Matching the mean nearest-neighbour distance of MnGa4 (Im-3m) to a goal through the biaxial strain in the (001) plane

At what biaxial strain in the (001) plane does the mean nearest-neighbour distance of MnGa4 (Im-3m) come to 2.426 Å, within 0.002 Å? Calculations with r2SCAN in GPAW answer this. The available settings are limited to -1.2, 0, +1.2 and +2.4 %.

Our first try is at 0 %, which gives 2.413 Å. Our current value is too low, and stretching a crystal usually moves its atoms apart. The search therefore moves to +1.2 %, which gives 2.426 Å. This run hits the target. At +1.2 % the value is 2.426 Å, and we needed two runs to get there.